This section determines the pressure at which NbMoSeS3 (P3m1) attains a lattice parameter c of 12.25 Å, within 0.02 Å, using r2SCAN+D3(BJ) calculations carried out in the unnamed plane-wave code. Calculations are available at 0, 0.5, 1, 1.5 and 2 GPa and at no other settings.

Starting at 0 GPa gives a value of 12.43 Å.

With the current result too high, the next step follows from the fact that pressure usually shortens the lattice parameters. That step is 1 GPa, and its value is 12.25 Å.

With this result inside the tolerance, the search stops here, having taken two runs.